Out of 12 crystals that contain silicon, which one comes to a shear modulus of 30.92 GPa, within 4.00 GPa? We check the candidates one after another with GFN1-xTB in tblite. From previous calculations, the candidates have these values of volume per atom:

| candidate | structure | volume per atom (Å³) |
|---|---|---|
| ZrSi4GeN8 | R3m | 9.67 |
| ZrSi5N8 | I-4 | 11.02 |
| Si4GePbN8 | F-43m | 10.14 |
| TiSi8SnC10 | R3m | 11.47 |
| Si3Ge2Sn3 | R3m | 26.45 |
| ZrSi4GeN8 | F-43m | 9.77 |
| ZrSi4GeN8 | P1 | 11.19 |
| SiGe8Sn3 | P31m | 25.94 |
| Si14GeSn | P-42m | 22.61 |
| Si5Ge3 | Pm | 22.86 |
| Si5GeN8 | R-3m | 9.20 |
| Si11Sn | Cm | 22.64 |

Earlier results for crystals that contain silicon offer a useful guide: those with a larger volume per atom mostly have a lower shear modulus. The search begins with ZrSi4GeN8 (R3m), giving 135.90 GPa. The result is above the target, so we turn to a crystal with a larger volume per atom, namely SiGe8Sn3 (25.94 Å³), which gives 25.75 GPa. The result is below the target, so we turn to a crystal with a smaller volume per atom, namely Si5Ge3 (22.86 Å³), which gives 41.16 GPa. The trail ends here without a match. The pattern in the data points to a volume per atom somewhere between 22.86 Å³ and 25.94 Å³, but no candidate that is still untested lies in that range. Of the crystals we did try, SiGe8Sn3 came nearest, with 25.75 GPa.